Here is a search problem. Which of these 12 crystals of space group R3m has a mean nearest-neighbour distance of 2.21 Å to within 0.04 Å? We answer it with UPET at the PET-OMat-S+D3(BJ) level, one candidate after another.

The candidates and their known mean atomic mass are as follows.

| candidate | mean atomic mass (u) |
|---|---|
| GaInP2 | 61.62 |
| CaMg2HgO4 | 44.16 |
| Al2Ga2InSb5 | 91.70 |
| SbAsTe2S | 96.79 |
| InAlN2 | 42.45 |
| Bi3SbTe3Se3 | 136.84 |
| KNbO3 | 36.00 |
| Mg2PCl | 28.76 |
| ZnCd3SeS3 | 72.22 |
| Y2Ni2SiTe | 75.15 |
| BiSbTe2Se | 132.98 |
| Y2AlGaN4 | 41.32 |

This trend holds for crystals of space group R3m in earlier results: a higher mean atomic mass mostly comes with a larger mean nearest-neighbour distance. It helps us decide which candidate to try.

Our first calculation is for Al2Ga2InSb5, and it gives a mean nearest-neighbour distance of 2.67 Å. Too high a result points to a lower mean atomic mass, and InAlN2, at 42.45 u, is calculated next, yielding 1.95 Å. The last two results define a straight line that meets the target at a mean atomic mass of around 60.23 u. The nearest remaining crystal is GaInP2 (61.62 u), which gives 2.41 Å. From the last two results, a straight line points to a mean atomic mass of about 53.29 u. Among those left, CaMg2HgO4 is closest with 44.16 u. The calculation gives 2.23 Å. So this crystal is the one we were looking for.